Crystals of space group P-43m: screening by volume per atom

The question here is which of the 14 crystals of space group P-43m comes to a volume per atom of 8.516 Å³, to within 0.800 Å³. Calculations are done one candidate at a time, with rev-vdW-DF2 in CP2K 2026.2.

Each candidate's mean atomic mass, known in advance, is as follows.

```
candidate    mean atomic mass (u)
Al4Sb3N                        61
SiGe4Sn3                       84
Al4AsP3                        34
Mg3HgSe4                       74
Cd4Se3S                        90
Hg4Se3S                       134
Mg4Se3S                        46
InB3N4                         25
Ti4Pd3PtGe4                    83
Al4As3P                        45
AlB3N4                         14
B4AsN3                         20
Ta3SiGe4                      108
Zn4Se3S                        66
```

For crystals of space group P-43m, earlier results link a higher mean atomic mass to a larger volume per atom in most cases, so candidates were chosen with this in mind.

The first candidate is Zn4Se3S, with a volume per atom of 22.574 Å³.

To bring the value down, a candidate with a lower mean atomic mass is needed. AlB3N4, whose mean atomic mass is 14 u, gives 7.056 Å³.

Draw a straight line through the last two results. It reaches the target near a mean atomic mass of 19 u. The closest remaining candidate is B4AsN3 (20 u), and it gives 7.801 Å³.

That matches 8.516 Å³ closely enough, so the search stops after three runs.